The aim here is to find the pressure at which Ti2V3MoN6 (P3m1) has a mean nearest-neighbour distance of 2.0688 Å, give or take 0.0020 Å. Each run uses PBE in Quantum ESPRESSO 7.5. The available settings are limited to 0, 5, 10 and 15 GPa.

Run one is at 0 GPa and comes out at 2.0801 Å. The current value is too high. It is known that pressure usually brings the atoms closer together, so 10 GPa is the sensible next setting. It gives 2.0591 Å.

Drawing a straight line through the last two results puts the target near 5.4 GPa. We run the nearest available setting, 5 GPa, and get 2.0693 Å. Close enough to 2.0688 Å, so no further runs are needed.

All of the runs above appear in the following table, in order of execution.

| pressure (GPa) | mean nearest-neighbour distance (Å) |
|---|---|
| 0 | 2.0801 |
| 10 | 2.0591 |
| 5 | 2.0693 |